The task is to find the biaxial strain in the (0001) plane at which ZnHgSn2O6 (R3) has a density of 7.59 g/cm³. A deviation of 0.01 g/cm³ is allowed. Each run is a calculation with PBE, done in VASP. A calculation is possible at -1.2, 0, +1.2 and +2.4 %, but at no other setting.

The first run is at +2.4 %. It gives 7.49 g/cm³.
The value so far is too low. We know that stretching a crystal usually lowers its density. So the next setting is +1.2 %, on the side this points to. It gives 7.59 g/cm³.
Done. The setting +1.2 % gives 7.59 g/cm³, which meets the target of 7.59 g/cm³.